# Tuning the band gap of LaSeF (P6_3/mmc) through the biaxial strain in the (0001) plane

We look for the biaxial strain in the (0001) plane that brings the band gap of LaSeF (P6_3/mmc) to 2.769 eV, with a tolerance of 0.005 eV. The calculations use HSE06@PBE as implemented in GPAW 26.7.0. The crystal structures had been relaxed beforehand with PBEsol. Runs can be carried out at -1, 0, +1 and +2 % but not in between or beyond these settings.

A first calculation at 0 % yields 2.809 eV. The result lies above the target. To learn which way to go, we add a run at +2 %, which gives 2.723 eV. From a linear estimate based on the last two runs, the target lies at about +0.9 %. Running at +1 %, the nearest available setting, yields 2.768 eV. That does it. The run at +1 % gives 2.768 eV, which meets the target after three runs.